**Adjusting share of Sn replaced by Si to reach a target lattice parameter a in ZnSnP2 (I-42d)**

Target for this search: a lattice parameter a of 7.585 Å for ZnSnP2 (I-42d), within 0.020 Å, set by choosing the share of Sn replaced by Si. The runs are done with r2SCAN in VASP. We can run the calculations at 0, 25, 50, 75 and 100 %, and at no other settings.

At 75 %, the first result is 7.693 Å. Since the value is too high and a single run gives no direction, 50 % is tried next, with a result of 7.792 Å. The last change moved away from the target, and 100 %, on the opposite side, gives 7.598 Å. That is close enough to 7.585 Å, and the search stops after three runs.